This search determines the biaxial strain in the (010) plane that gives Zn2CdHg2S5 (Imm2) a mean nearest-neighbour distance of 2.4118 Å within 0.0009 Å. Each run is a PET-MAD-S 1.6 calculation in UPET 0.3.1. The available settings are limited to -1.5, -0.75, 0, +0.75 and +1.5 %.

The first run, at +0.75 %, gives 2.4200 Å.

So far the result is too high. It is known that stretching a crystal usually moves its atoms apart. This points to −0.75 % as the next setting, and it gives 2.4112 Å.

The value falls inside the tolerance, which ends the search.

An interpolation between the runs puts the exact value of 2.4118 Å at about −0.648 %.